I want to know at which biaxial strain in the (100) plane the band gap of ScNbPb2O6 (Amm2) comes to 2.655 eV, within 0.010 eV. To find out, I run PBEsol calculations in SIESTA 5.4.2. Before these calculations, I relaxed the crystal structures with PBE. For this question, I am limited to -4.5, -3, -1.5 and 0 %.

A run at 0 % comes first, and it yields 2.768 eV. At the extreme setting I started from, the result was too high. With just one direction left open, −1.5 % is next, and it gives 2.739 eV. A straight line through the last two runs reaches the target at about −5.8 %. The nearest setting available is −4.5 %, which gives 2.488 eV. If I draw a straight line through the last two results, it meets the target near −2.5 %. I run the closest available setting, −3 %, and obtain 2.661 eV. This result lies within the tolerance of the target value, so no further run is needed.